## Pressure as a route to a target electronic permittivity in AlAs (zinc blende)

Calculations with LDA in Quantum ESPRESSO are used to find the pressure at which AlAs (zinc blende) has an electronic permittivity of 9.45. A deviation of up to 0.01 is accepted. The available settings are 0, 1, 2 and 3 GPa, and no others can be run.

At 0 GPa, the first value is 9.56. The first run used a setting at one end of the range, and its result was too high. Only settings on one side of it remain. The next run uses 2 GPa and gives 9.42. Since the target falls between the values at 0 GPa and 2 GPa, the next setting is 1 GPa. It gives 9.49. The target of 9.45 falls between two neighbouring settings, 1 GPa and 2 GPa. Neither result is close enough. The closer of the two is 2 GPa, which gives 9.42. Drawing a straight line between the results, the target corresponds to about 1.6 GPa.